The minimum direct gap of PbSe (rock salt) is to be brought to 1.74 eV, within 0.05 eV, by adjusting the thickness of a film with (110) faces. Each run is a PBE calculation in Quantum ESPRESSO 7.5. Runs can be performed only at 4.4, 8.8, 13.2 and 17.6 Å.

The first calculation, at 8.8 Å, yields 1.22 eV. The result lies below the target. To learn which way to go, a second calculation is made at 4.4 Å, giving 1.73 eV. The result meets the target within the tolerance, and the search stops here, after two runs.